My goal was an elastic constant C12 of 34.56 GPa for Zn2TeS (R3m), within 0.40 GPa, by adjusting the biaxial strain in the (0001) plane. I did the calculations in Quantum ESPRESSO 7.5 at the PBEsol level. I can't choose the setting freely. The runs can be done at 0, +0.75, +1.5 and +2.25 % and at no other values.

The first calculation was at 0 %. It came out at 39.94 GPa. The value from my first run was too high, and that run had used the last setting available in that direction. That left one side only, so I tried +0.75 % and got 37.02 GPa. A straight line through the last two runs reaches the target at about +1.38 %. The nearest setting I could use was +1.5 %, and it gave 34.30 GPa. Close enough to the target, so I stopped here.